The aim is to find the biaxial strain in the (0001) plane at which NiO (R-3m) reaches a density of 6.68 g/cm³, to within 0.02 g/cm³. We use PET-OMat-S calculations, run in UPET 0.3.1. The settings we can compute are limited to -1.5, 0, +1.5 and +3 %.

Our first run is at 0 % and gives 6.58 g/cm³.

So far the result is too low. We know that stretching a crystal usually lowers its density, and that points the search toward -1.5 %. The run with -1.5 % gave 6.69 g/cm³.

That is inside the tolerance for a target of 6.68 g/cm³, so we stop after two runs.